The question is at which biaxial strain in the (0001) plane the minimum direct gap of CuI (P3m1) reaches 1.563 eV, within 0.007 eV. I answered it with calculations using PBE+D3(BJ) in GPAW. Runs were only possible at -2, -1, 0, +1 and +2 %, so the answer is limited to those points.

First try: 0 %, which gives 1.583 eV. Since the value is too high and a single point gives no direction, I tried -2 % next, which gives 1.493 eV. The target lies between the results at -2 % and 0 %, so the next run is at -1 %, in between. It gives 1.546 eV. No setting hits the target. The target of 1.563 eV lies between the results for -1 % and 0 %, two neighbouring settings, but neither is within tolerance. The closest is -1 % at 1.546 eV, and a straight line between the two results reaches the target at about -0.5 %.